### Screening of crystals of four elements for a given volume per atom

Among 13 crystals of four elements, one with a volume per atom of 21.2 Å³ (tolerance 0.7 Å³) is sought. Candidates are calculated one by one using PBE+D3 in VASP. The mean atomic mass is already known for all candidates and is listed as follows.

| candidate | structure | mean atomic mass (u) |
|---|---|---|
| AlIn7As6P2 | Pm | 83.89 |
| In4TeSe2S | P3m1 | 97.11 |
| Ga4TeSe2S | P3m1 | 74.56 |
| ZnBe3SeS3 | R3m | 33.45 |
| Ga3SbAsP | P3m1 | 72.80 |
| Be3Cd3Se5S | P3m1 | 65.93 |
| CaLiGaAs2 | P3m1 | 53.32 |
| Hg4Te2SeS | Pmm2 | 146.07 |
| Ba2SnPbO6 | P4/mmm | 69.66 |
| SrBiS2F | P4/nmm | 75.94 |
| MgZn2CdO4 | Amm2 | 41.43 |
| Ag6AsPO8 | P23 | 55.07 |
| Al4TeSeS2 | P3m1 | 47.33 |

Guiding rule, from earlier results for crystals of four elements: the mean atomic mass and the volume per atom mostly rise together, so a higher mean atomic mass points to a larger volume per atom.

1. Run 1: AlIn7As6P2, 27.3 Å³.
2. This is too high, so a crystal with a lower mean atomic mass is next: CaLiGaAs2, with 53.32 u. It gives 21.1 Å³.

This is the crystal that was looked for, and the search ends.